The aim is to find the thickness of a film with (100) faces that gives RbAuS (Cmcm) a mean nearest-neighbour distance of 2.6375 Å, to within 0.0005 Å. We run calculations with PBEsol in VASP to find it. Only the following settings are possible for the runs: 6.6, 9.9, 13.2 and 16.5 Å.

At 13.2 Å, the first run gives 2.6361 Å. This is too low. One run does not show which way to go. So we make a second run at 9.9 Å. It gives 2.6334 Å. The result moved away from the target. We turn around and run at 16.5 Å. It gives 2.6374 Å. This is within the tolerance, and the search is finished.